Searching crystals of four elements for a target effective hole mass

Using vdW-DF-cx in SIESTA 5.4.2, I calculate the effective hole mass of 14 crystals of four elements one at a time until one gives 1.002 mₑ within 0.100 mₑ. The calculations start from structures previously relaxed with r2SCAN.

From earlier calculations, I already have the minimum direct gap for every candidate:

```
candidate   structure  minimum direct gap (eV)
BaLi2Ta2O7     I4/mmm                     2.50
Sc2PbB2S7         R32                     2.17
ScAu2BiO4       P-3m1                     1.94
CaGeH2O4        I-42d                     4.43
AlAu2BiO4       P-3m1                     1.05
LuGe3H3O6         R3m                     2.27
La3Ti2N3O4      I-4m2                     1.03
LaYSc2O6       P4/mmm                     2.58
AlIn2As2P          Cm                     0.69
SrGeH2O4        I-42d                     4.41
CsInMoS4        F-43m                     1.30
LuSc2AlO6       P-6m2                     3.45
YGe3H3O6          R3m                     2.25
Ga3BP2N2        P-4m2                     0.35
```

Earlier results for crystals of four elements show that those with a larger minimum direct gap mostly have a larger effective hole mass. I used this to choose among the candidates.

Starting with Sc2PbB2S7, I obtain an effective hole mass of 1.341 mₑ. To bring the value down, I pick ScAu2BiO4, with a smaller minimum direct gap (1.94 eV), and get 1.351 mₑ. The result for ScAu2BiO4 moved away from the target, against the rule of thumb, so the minimum direct gap is not all that counts. I continue the search. To bring the value down, I pick CsInMoS4, with a smaller minimum direct gap (1.30 eV), and get 0.988 mₑ. This crystal meets the target of 1.002 mₑ, which ends the search.